This search looks for the share of Te replaced by Se at which BeTe (zinc blende) reaches a density of 4.972 g/cm³, within 0.040 g/cm³. I ran the calculations with PBEsol in Quantum ESPRESSO 7.5. The available settings are limited to 0, 25, 50, 75 and 100 %, and I have no runs at any other value.

I began with a run at 0 %, which gave 5.147 g/cm³. Because the first result was too high at the extreme setting, only one side of the range is left to search. I took 50 % next and obtained 4.807 g/cm³. From a straight line through the last two runs I expected the target near 26 %. The run at 25 %, the nearest setting, gave 4.992 g/cm³. The result lies within the tolerance of the target, so no further runs are needed.